## Tuning the density of TiTa5Ru6 (P2/m) by pressure

For TiTa5Ru6 (P2/m), the pressure is sought that gives a density of 14.029 g/cm³, with a tolerance of 0.030 g/cm³. All runs use PBE in VASP 6.6.1. No setting other than 0, 3, 6 and 12 GPa can be used in the runs.

At 3 GPa the first result is 13.856 g/cm³. At this stage the result is too low, and pressure raises the density. Setting 12 GPa is therefore run next. It gives 14.310 g/cm³. Estimate (straight line through the last two runs): about 6.4 GPa. Next run at 6 GPa, nearest available. Result: 14.013 g/cm³. This meets the target of 14.029 g/cm³ within the tolerance, and the search stops here.